# Li4TiO4 (Cmcm): solving for the shear strain between [001] and [010] that yields a given band gap

At what shear strain between [001] and [010] does Li4TiO4 (Cmcm) reach a band gap of 4.704 eV, to within 0.003 eV? To find out, we run PBEsol calculations in ABINIT at several settings. Only the following settings are available for runs: 0, +2.25, +4.5 and +6.75 %.

Running at 0 % first, we obtain 4.709 eV. With the first run at the end of the range already too high, every remaining candidate lies on one side. The workflow picks +4.5 % and obtains 4.664 eV.

Since the runs at 0 % and +4.5 % bracket the target, the next run is at +2.25 %, in between. The result is 4.696 eV. Between 0 % and +2.25 %, two adjacent settings, the result crosses 4.704 eV, but neither lands within the tolerance. The nearest result is 4.709 eV, from 0 %. Interpolating linearly between them gives an estimate of about +0.9 %.